For WSnSe2S2 (P3m1), the share of Se replaced by Te is sought at which the mean nearest-neighbour distance comes to 2.68 Å (within 0.01 Å). The runs use rVV10 in the unnamed code. The accessible settings are limited to 0, 25, 50, 75 and 100 %.

First run: 25 %, giving 2.61 Å. Too low. With one run the direction is unknown, so a second run is made at 75 %. It gives 2.68 Å. This matches the target of 2.68 Å within the tolerance, so the search ends after two runs.